Locating a prescribed mean nearest-neighbour distance within crystals that contain indium

The aim is to find, among 10 crystals that contain indium, one with a mean nearest-neighbour distance of 1.80 Å, within 0.02 Å. Candidates are calculated one after the other with LDA in VASP. For each candidate, the mean atomic mass is known in advance. The table lists it.

| candidate | mean atomic mass (u) |
|---|---|
| GaIn7As8 (Pm) | 92.1 |
| GaInS3 (Cmc2_1) | 56.1 |
| AlInSe3 (P6_3/mmc) | 75.7 |
| In4Te2SeS (P3m1) | 103.2 |
| Sc2InN3 (Immm) | 41.1 |
| NbIn2SbO8 (P2) | 47.7 |
| AlIn3As4 (Cc) | 83.9 |
| TiCrIn2O6 (P-6m2) | 42.5 |
| In4P3N (Amm2) | 70.8 |
| ScInBN3 (C2/m) | 35.4 |

The choice of the next candidate follows a trend from earlier results for crystals that contain indium: where the mean atomic mass is higher, the mean nearest-neighbour distance is mostly larger as well.

The calculation for In4P3N comes first and yields 2.34 Å. Above target, so the next candidate is ScInBN3, with a lower mean atomic mass of 35.4 u. It gives 1.81 Å. With this result inside the tolerance, the crystal is identified and the search is complete after two runs.